Which of 11 crystals of space group C2 has a band gap of 0.482 eV, within 0.040 eV? The band gap is calculated for one candidate at a time, with r2SCAN in GPAW 26.7.0. The table below shows the formation energy for each candidate. The values come from earlier calculations.

```
candidate      formation energy (eV/atom)
ZrTiSi3Ge                          -0.468
Cd2TeSe                            -0.648
TaAl2W3Mo2                         -0.183
Ti2WSi3Ge3                         -0.325
MgZnCo2F10                         -2.551
Mg3Zn3In4N8                        -0.136
Ti2WSi5Ge                          -0.408
In2CuAgTe2Se2                      -0.443
Al3GaOs2                           -0.520
Al3In5Te8                          -0.375
LaTa2AlSe8                         -1.017
```

For crystals of space group C2, earlier results link the formation energy and the band gap. A higher formation energy mostly means a smaller band gap. The choice of candidates follows this rule.

We start with TaAl2W3Mo2, which gives 0.000 eV.

The value falls short of the target. LaTa2AlSe8, whose formation energy is lower at -1.017 eV/atom, is calculated next. It gives 0.470 eV.

The value fits the target within the tolerance. The search ends after two runs.